We determine the biaxial strain in the (100) plane at which the strain normal to the plane of Mg2AlCuSe4 (I-42m) reaches 4.275 % to within 0.400 %, using SOGGA calculations in VASP. The settings considered here are limited to -3, -1.5, +1.5 and +3 %.

The first calculation, at -1.5 %, gives 2.101 %. The result to date is too low. It is established that a crystal that is stretched in a plane usually gets thinner across it, so the search continues with -3 %, for which a value of 4.129 % is obtained. The result agrees with 4.275 % to within the tolerance, so the search ends here, after two runs in total.